This workflow looks for the share of Cl replaced by Br that brings the longitudinal speed of sound of NaCl (rock salt) to 3.75 km/s, allowing a deviation of 0.05 km/s, and answers the question with PBE calculations in CP2K 2026.2. No runs can be made between the listed settings, which are 0, 25, 50, 75 and 100 %.

The search begins at 100 %, where the calculation gives 3.39 km/s. With the starting setting at the edge of what is available and its result below the target, the search can only proceed in one direction. It moves to 50 %, where the calculation returns 3.84 km/s. The target lies between the results at 50 % and 100 %, so the next run is at 75 %, between the two. It gives 3.59 km/s. Between 50 % and 75 %, two neighbouring settings, the result crosses the target of 3.75 km/s, although neither run lands within the tolerance. The workflow reports 50 % as the closest, with 3.84 km/s, and notes that interpolating linearly between the two results gives about 59 %.